The aim here is to find the pressure at which SiO2 (rutile) attains a lattice thermal conductivity at 300 K of 104.6 W/(m K), to within 1.0 W/(m K). The answer comes from calculations with PBEsol, run in GPAW. Calculations are available only at the following settings: 0, 2.5, 5 and 7.5 GPa.

Starting at 0 GPa gives a value of 82.7 W/(m K). With the extreme setting of the first run giving too low a result, every remaining candidate lay on a single side of it. Of these, 2.5 GPa was tried next, and the calculation returned 90.1 W/(m K). Drawing a straight line through the last two points places the target near 7.4 GPa. The run is made at 7.5 GPa, the nearest possible setting, and returns 104.4 W/(m K). That is close enough to the target of 104.6 W/(m K), so the search stops after three runs.

For reference, all of the runs discussed so far are collected in the following table, in the sequence in which they were made.

\begin{tabular}{lr}
\hline
pressure (GPa) & lattice thermal conductivity at 300 K (W/(m K)) \\
\hline
0 & 82.7 \\
2.5 & 90.1 \\
7.5 & 104.4 \\
\hline
\end{tabular}